Finding the right maximum instantaneous d-shell moment among crystals that contain fluorine

Here the search runs over 9 crystals that contain fluorine: the aim is a maximum instantaneous d-shell moment of 1.9 μB, within 0.1 μB, and each candidate is calculated on its own with PBEsol+DMFT in w2dynamics. Each structure had first been relaxed with r2SCAN, a separate method from that used for the calculations themselves. DMFT describes the paramagnet at 600 K. Previous calculations supply the maximum lasting d-shell moment of all the candidates, gathered in the table below.

```
candidate	max. lasting moment of a d shell (μB)
HfVF6 (Fm-3m)	2.96
CaFeAsF (P4/nmm)	0.60
Ba2FeF6 (I4/mmm)	3.90
ZrPdF6 (R-3)	1.85
MnNiF6 (R-3)	2.96
CaFeSbF (P4/nmm)	3.18
MoBiF6 (R-3)	2.88
SrMnPF (P4/nmm)	4.43
CaFePF (P4/nmm)	0.27
```

Among crystals that contain fluorine, a larger maximum lasting d-shell moment has usually gone hand in hand with a larger maximum instantaneous d-shell moment. That pattern steers the search. The first candidate is HfVF6, with a maximum instantaneous d-shell moment of 3.0 μB. Too high, so we turn to a smaller maximum lasting d-shell moment, choosing ZrPdF6 (1.85 μB), which gives 1.9 μB. At 1.9 μB, ZrPdF6 is close enough to 1.9 μB, so the search ends after two runs.